Calculations with PET-OMAD-S in UPET determine at which share of P replaced by N the maximum zone-centre vibration frequency of TaNbP2 (C2) reaches 477.24 cm⁻¹ within 4.00 cm⁻¹. Computations were restricted to 33.3, 66.7, 83.3 and 100 %.

We start at 100 %, which gives 557.11 cm⁻¹. The value from the first run, made at an extreme setting, exceeds the target. The search therefore moves to the settings on one side, starting with 66.7 %, which gives 529.33 cm⁻¹. Right direction, but not far enough. The next run, at 33.3 %, gives 477.17 cm⁻¹. The target of 477.24 cm⁻¹ is thus met within tolerance, after three runs.